At which strain along [001] under uniaxial stress does the volume per atom of Si3GeSn2 (Imm2) reach 24.851 Å³, within 0.010 Å³? To answer this I ran calculations with PET-OMAD-S in UPET. As it stands, we can compute results at -1.6, -0.8, 0, +0.8 and +1.6 % and at no other settings.

The calculation at 0 %, the first of the series, gave 24.733 Å³.

With the result too low, I relied on the fact that stretching a crystal usually gives it more volume. That points towards +1.6 %, which gave 24.844 Å³. With this result the target is met within the tolerance, after two runs.